**Minimum direct gap of crystals that contain boron and selection of a candidate**

A crystal with a minimum direct gap of 2.35 eV, within a tolerance of 0.40 eV, is sought among 9 crystals that contain boron. Calculations are performed one crystal at a time, with HSE06@PBE in GPAW 26.7.0. These calculations start from structures relaxed with a different method, PBEsol. For guidance, the mean atomic mass of every candidate, known in advance, is tabulated below.

```
candidate	structure	mean atomic mass (u)
BPC2	P222_1	16.45
AlBBiAs	R3m	80.42
NaLiB2F8	Amm2	16.96
In2BN3	Cmc2_1	47.08
B4SbAs3	Cm	48.72
LiBF4	P-43m	15.62
RbBe2BO3F2	R32	22.26
AlInB2P4	Amm2	35.91
Al5BAs6	Pmm2	49.60
```

Among crystals that contain boron, a higher mean atomic mass has mostly been found together with a smaller minimum direct gap in earlier results, and the search is guided accordingly.

A first calculation for NaLiB2F8 gave a minimum direct gap of 10.71 eV. To bring the value down, the search moved to a higher mean atomic mass: Al5BAs6, with 49.60 u, gave 1.60 eV. A linear estimate from the last two points places the target near a mean atomic mass of 46.91 u. The closest remaining candidate is In2BN3, at 47.08 u, which yielded 2.26 eV. The target of 2.35 eV is thereby met within the tolerance, and this crystal is identified as the one sought.